**Identifying a crystal of specified elastic constant C11 among crystals of space group I-4m2**

The question addressed is which of 11 crystals of space group I-4m2 reaches an elastic constant C11 of 128 GPa, within 10 GPa. The elastic constant C11 is obtained candidate by candidate from GFN1-xTB calculations in tblite. For each candidate, the mean nearest-neighbour distance is available from earlier calculations. The values are as follows.

| candidate | mean nearest-neighbour distance (Å) |
|---|---|
| Ga2InAs2P | 2.4746 |
| AlIn2P3 | 2.4883 |
| In3As2P | 2.6070 |
| Al2GaAs2P | 2.4160 |
| Al3Ga4As6P | 2.4452 |
| Ga2InAsP2 | 2.4533 |
| Al5As2P3 | 2.3926 |
| TiSi4C5 | 1.9240 |
| Al5SbAs2P2 | 2.4021 |
| Si4GeC5 | 1.9441 |
| AlGa2As2P | 2.4341 |

The choice of candidates is guided by earlier results for crystals of space group I-4m2, in which a larger mean nearest-neighbour distance mostly accompanies a lower elastic constant C11.

The search begins with AlIn2P3, which gives 113 GPa. Since the result is too low, the search moves to a smaller mean nearest-neighbour distance. The candidate Ga2InAsP2, whose mean nearest-neighbour distance is 2.4533 Å, gives 117 GPa. As the result falls short of the target, the next candidate should have a smaller mean nearest-neighbour distance. AlGa2As2P, at 2.4341 Å, is chosen and yields 111 GPa. With AlGa2As2P, the result moves in the opposite direction to that suggested by the rule of thumb. The mean nearest-neighbour distance is clearly not all that counts, and the search continues with the remaining candidates. Since the result is too low, the search moves to a smaller mean nearest-neighbour distance. The candidate Al5As2P3, whose mean nearest-neighbour distance is 2.3926 Å, gives 123 GPa. The search among the crystals is therefore complete, with this crystal meeting the target of 128 GPa.